The aim is to find the share of Bi replaced by Sb at which the lattice parameter c of CdSnBi2 (I-42d) reaches 13.386 Å, within 0.020 Å. Calculations with r2SCAN in VASP are used to answer this. Calculations are available only at the settings 0, 25, 50, 75 and 100 %.

The first run, at 100 %, gives 12.981 Å.
The result of the first run, made at an end of the range, is too low. Only settings on one side are left, and 75 % comes next, giving 13.081 Å.
Since the previous step was in the right direction but too short, the search goes further, to 50 %, where the result is 13.223 Å.
From the last two runs, a linear estimate puts the target at roughly 21 %. At 25 %, the nearest setting available, the result is 13.273 Å.
The last step went in the right direction but not far enough, so the next run is made further on, at 0 %. It gives 13.377 Å.
The result falls within the tolerance, which ends the search after five runs.